TiMoN2 (Imm2): finding the biaxial strain in the (001) plane that gives a wanted density

At what biaxial strain in the (001) plane does the density of TiMoN2 (Imm2) reach 7.46 g/cm³, within 0.01 g/cm³? Calculations with PET-MAD-S 1.6 in UPET 0.3.1 were used to find out. Bear in mind that we can only look at -2.4, -1.6, -0.8 and 0 %, since those are the settings for which runs can be done here.

The first run, at 0 %, gives 7.27 g/cm³.

The value so far is too low. Since stretching a crystal usually lowers its density, the next setting to try is −0.8 %, which gives 7.36 g/cm³.

A straight-line estimate through the last two runs lands at about −1.69 %. Since −1.6 % is the nearest available setting, that was run next, giving 7.46 g/cm³.

That is close enough to the target of 7.46 g/cm³, and the search ends.